This section searches 9 crystals that contain zinc for a minimum direct gap of 0.8 eV, with a tolerance of 0.1 eV. The minimum direct gap is calculated for each candidate in turn, with LDA in VASP. The table below gives the mean atomic mass of every candidate, which is known in advance.

```
candidate,mean atomic mass (u)
ZnSn2SeS2 (Cm),74
MgZn3O4 (P3m1),36
ZnCd3Te4 (P-43m),114
ZnCdHgS3 (Imm2),79
Zn3BeHg3S7 (R3m),74
ZnSe (zinc blende),72
MgZnF4 (Cmmm),28
Ca5ZnO6 (P-3m1),30
LiZnN (half-Heusler),29
```

Among crystals that contain zinc, a higher mean atomic mass has mostly gone with a smaller minimum direct gap in earlier results, and the search uses this as a guide.

The calculation for LiZnN, the first candidate, gives 1.0 eV. To bring the value down, a crystal with a higher mean atomic mass is chosen: Ca5ZnO6, at 30 u. It gives 3.6 eV. With Ca5ZnO6, the value moved the wrong way despite the rule of thumb, showing that the mean atomic mass alone does not decide the outcome. The search continues from here. Since the value is too high, the search turns to a higher mean atomic mass, choosing ZnCdHgS3 (79 u). It gives 0.6 eV. The value falls short of the target. Next is ZnSn2SeS2, which has a lower mean atomic mass (74 u), and it gives 0.8 eV. With this result the target is met, and the search among the crystals is complete.